I look for an ionisation energy of 7.5 eV, within 0.2 eV, among 13 films with (100) faces that contain oxygen. Each candidate is calculated separately with PBEsol in VASP. The band gap of every candidate is already known from earlier calculations. I list them here.

| candidate | crystal structure | film | band gap (eV) |
|---|---|---|---|
| K2HgO2(100) | I4/mmm | 5.8 Å | 0.6 |
| MgZnO2(100) | Pmmn | 9.0 Å | 0.9 |
| HfMoO5(100) | Pmn2_1 | 9.6 Å | 1.5 |
| LaAgSO(100) | P4/nmm | 4.0 Å | 1.4 |
| Ca4SbPO(100) | I4mm | 4.5 Å | 1.0 |
| Li3Al2GaO6(100) | C2/m | 8.7 Å | 2.4 |
| Ba2Cu2O3(100) | – | 13 Å, Ba at the surface | 1.7 |
| ZrGeO4(100) | I-4m2 | 7.6 Å | 2.8 |
| ZnO(100) | – | 11 Å, Zn at the surface | 1.0 |
| ZrTiO4(100) | C2 | 7.3 Å | 3.1 |
| SnO2(100) | rutile | 7.1 Å | 1.6 |
| MgTaNbO6(100) | P-42_1m | 7.1 Å | 2.8 |
| AlPO4(100) | I-4 | 5.1 Å | 5.7 |

Earlier results for films with (100) faces that contain oxygen show that those with a larger band gap mostly have a higher ionisation energy. I use this to choose candidates.

The first calculation, for Ba2Cu2O3(100), gives 3.5 eV. That is below the target. Next is AlPO4(100), with a larger band gap of 5.7 eV. Result: 8.4 eV. That is above the target. Next is ZrTiO4(100), with a smaller band gap of 3.1 eV. Result: 7.6 eV. This is the crystal I was looking for.